The question is which biaxial strain in the (10-10) plane brings the mean nearest-neighbour distance of ZnS (P6_3mc) to 2.280 Å, within 0.002 Å. Calculations with PBEsol in VASP 6.6.1 answer it. Runs are possible only at -3.6, -2.4, -1.2 and 0 %.

Run one is at 0 %. It gives 2.320 Å.
So far the result is too high. Since stretching a crystal usually moves its atoms apart, the next setting is -2.4 %. It gave 2.293 Å.
A straight line through the last two runs reaches the target near -3.6 %. The nearest available setting is -3.6 %. It gives 2.281 Å.
The value falls inside the tolerance. The search took three runs in all.